## Search over biaxial strain in the (0001) plane for a target maximum zone-centre phonon frequency without LO shift of Mg (hcp)

Using PET-OMAD-S in UPET 0.3.1, I searched for the biaxial strain in the (0001) plane at which Mg (hcp) has a maximum zone-centre phonon frequency without LO shift of 250.8 cm⁻¹, within 0.1 cm⁻¹. I can only run the calculation at the following settings: -2, -1, 0, +1 and +2 %.

I started at 0 %, which gives 250.5 cm⁻¹. This is below the target. To learn which way to go, I made a second run at -2 % and obtained 262.2 cm⁻¹. With the target between the values at -2 % and 0 %, I chose -1 % for the next run. It gives 250.8 cm⁻¹. I accepted this value, since it lies within the tolerance, and made no further runs.